The question was at which biaxial strain in the (001) plane the density of Ni3Pt3SiGe2 (Pm) would reach 12.909 g/cm³, within 0.020 g/cm³. Calculations with PET-OMat-S in UPET 0.3.1 were used to answer it. Only the settings -4.5, -3, -1.5 and 0 % were open to calculation.

Starting at -3 %, the calculation gave 12.768 g/cm³.
So far the result had been too low. It is known that stretching a crystal usually lowers its density. The search therefore moved to -4.5 %, and this gave 12.903 g/cm³.
This lay within the tolerance of the target, and the search ended there after two runs.